This section describes a search among 15 films that contain aluminium for an electron affinity of 5.2 eV (tolerance 0.1 eV). Candidates were calculated sequentially with PBEsol in VASP. For reference, the values of band gap obtained in earlier calculations are summarised below for all candidates.

```
candidate           crystal structure                     film  band gap (eV)
Al5InP6(010)                       Cm                    5.9 Å           0.46
ScZnAlO4(11-20)                   R3m                    8.1 Å           2.49
Sc2AlGaN4(11-20)                 P3m1                    5.0 Å           1.70
Li3Al3H2F10(110)                    –    9 Å, H at the surface           5.54
Al6SeC3S2(10-10)                 P31m                   15.5 Å           1.46
AlIn2Sb2P(11-20)                 P3m1                    8.7 Å           0.85
Al2In2S5O(100)                     C2                    9.1 Å           0.95
Al4PN3(11-20)                    P3m1                    6.5 Å           1.42
AlTlAsP(11-20)                   P3m1                   12.3 Å           0.48
Al2O3(0001)                         –  11 Å, Al at the surface           4.88
BaAlAgH6(110)                   F-43m                    5.4 Å           1.81
AlGa3In2As6(10-10)               P31m                   18.4 Å           0.68
TaAlSeO3(001)                       –  10 Å, Se at the surface           1.17
Al4SbAs3(010)                      Cm                    4.1 Å           1.71
SrAl2Si2(11-20)                 P-3m1                    4.2 Å           0.66
```

The choice of the next candidate draws on earlier results for films that contain aluminium, in which a larger band gap was mostly accompanied by a smaller electron affinity.

We began with TaAlSeO3(001), obtaining an electron affinity of 4.9 eV. Being below the target, this result points to a smaller band gap. AlGa3In2As6(10-10), with 0.68 eV, was therefore calculated next and gives 4.2 eV. The result for AlGa3In2As6(10-10) moved away from the target, contrary to the rule of thumb, so the band gap is evidently not the only factor. Since the result is too low, a candidate with a smaller band gap was selected, namely Al5InP6(010) (0.46 eV), which gives 5.2 eV. The search thus ends with this crystal, whose value agrees with the target of 5.2 eV within the tolerance.